Matching a target band gap across crystals of two elements

We search 14 crystals of two elements for a band gap of 3.531 eV within 0.200 eV, calculating each candidate separately with TPSS in VASP. The crystal structures come from an earlier relaxation with rev-vdW-DF2. The mean atomic mass is available in advance for every candidate and appears in the table below.

| candidate | structure | mean atomic mass (u) |
|---|---|---|
| PbF2 | Pnma | 81.7 |
| GeS | Cmcm | 52.3 |
| PdPb2 | I4/mmm | 173.6 |
| BN | P6_3/mmc | 12.4 |
| BN | R3m | 12.4 |
| PdSe2 | CdI2 type | 88.1 |
| Sb2Se3 | Pnma | 96.1 |
| PdSe2 | P6_3/mmc | 88.1 |
| BN | Fmm2 | 12.4 |
| CdF2 | Pnnm | 50.1 |
| PdBi2 | I4/mmm | 174.8 |
| PdSe2 | Pbca | 88.1 |
| NiO | rock salt | 37.3 |
| MoS2 | P6_3/mmc | 53.4 |

The search draws on a trend from earlier results: crystals of two elements with a higher mean atomic mass mostly have a smaller band gap. The first candidate is CdF2, with a band gap of 3.143 eV. The result falls short of the target. We pick NiO, with a lower mean atomic mass of 37.3 u, and obtain 0.000 eV. With NiO, the value moves away from the target, which shows that the mean atomic mass is not the only factor at work. Since the value is too low, we move to a lower mean atomic mass and calculate BN (P6_3/mmc) (12.4 u), which yields 3.636 eV. This crystal meets the target, and the search ends.